Which of 13 crystals of space group P-3m1 has a density of 13.213 g/cm³, within 0.500 g/cm³? To find out, we calculate the density with AM05 in VASP, one candidate at a time. For each candidate we already know the mean atomic mass, as the following table shows.

```
candidate     mean atomic mass (u)
Cu5PdSn6                      94.7
K2TiF6                        26.7
Mg3Sb2                        63.3
BaSrCa2Nb2O9                  42.3
SrCd2P2                       74.9
ZnCoTe2                       94.9
WMoN2                         77.0
HfTa2C3                       96.1
HfWN2                         97.6
CrMoN2                        44.0
K2LiFeF6                      25.5
Cu5AuSn6                     102.2
HfTa2N3                       97.1
```

Our choice was guided by earlier results for crystals of space group P-3m1, which show that those with a higher mean atomic mass mostly also have a higher density. Our first choice is HfTa2N3, with a calculated density of 15.086 g/cm³. Since we are above the target, we look for a lower mean atomic mass. For WMoN2 it is 77.0 u, and the result is 13.008 g/cm³. This crystal fulfils the target of 13.213 g/cm³. It is the one we were looking for, found after two runs.